To find the thickness of a hydrogen-capped film with (10-10) faces that brings the band gap of SiC (wurtzite) to 3.540 eV (tolerance 0.040 eV), we ran a series of HSE06@PBE calculations in GPAW. All calculations were performed on structures relaxed beforehand with PBE. Within this study, runs can be made at 5.4, 10.7, 16.1 and 21.4 Å and at no other setting.

Starting from 21.4 Å, we obtain 3.423 eV.

16.1 Å was tried next, because the first run, made at the end of the range of settings, gave a value that was too low and left candidates on one side only. It gave 3.521 eV.

No further settings were tried, as this value falls within the tolerance. The search thus required two runs.